## Looking among crystals of four elements for a given Debye temperature

Question: which of the 11 crystals of four elements has a Debye temperature of 479.99 K, within 10.00 K? I calculate the Debye temperature with PET-OMat-S in UPET 0.3.1, one candidate at a time.

For each candidate the volume per atom is already known from earlier calculations, as follows.

| candidate | structure | volume per atom (Å³) |
|---|---|---|
| MgPb2Se2S | P3m1 | 25.83 |
| MnFe3Ni2Pt2 | Pmmm | 12.82 |
| HfCrW2N2 | P4mm | 12.00 |
| FeCo8Se4S4 | I4/mmm | 15.11 |
| VCoNi3Mo | C2 | 11.81 |
| Zr2Hf3CrN6 | P2/m | 11.38 |
| Ni3Pt2Si3Ge2 | P3m1 | 15.51 |
| K2MgCrF6 | I4/mmm | 14.41 |
| LaYRh6Sn4 | P6/mmm | 20.12 |
| Al2Ga4As3P3 | Pm | 22.23 |
| GaIn2Sb2N | P3m1 | 26.93 |

In earlier results for crystals of four elements, volumes per atom and Debye temperatures mostly move in opposite directions, a larger volume per atom with a lower Debye temperature. That guides which candidate I try. I start with MnFe3Ni2Pt2: 355.76 K. That is below the target. I move to a smaller volume per atom and take Zr2Hf3CrN6 (11.38 Å³), which gives 520.57 K. A straight line through the last two results puts the target at a volume per atom of about 11.73 Å³. Of the candidates left, VCoNi3Mo is nearest (11.81 Å³), and it gives 454.38 K. Stopping the search. The rule I followed, together with the results so far, points to a volume per atom between 11.38 Å³ and 11.81 Å³ for the crystal I am after. I have no untried candidate in that window. Of everything I computed, VCoNi3Mo came closest, at 454.38 K.